Using PBE in Quantum ESPRESSO, we vary the biaxial strain in the (0001) plane for LiPF6 (R-3) until its volume per atom comes to 12.06 Å³, within 0.03 Å³. Runs are possible only at the following settings: 0, +1, +2 and +3 %.

The search begins with a run at 0 %, which gives 11.87 Å³. The value so far is too low. Since stretching a crystal usually gives it more volume, the next run uses +1 %, which gives 12.06 Å³. This meets the target of 12.06 Å³ within the tolerance, so no further runs are needed. In total the search took two runs.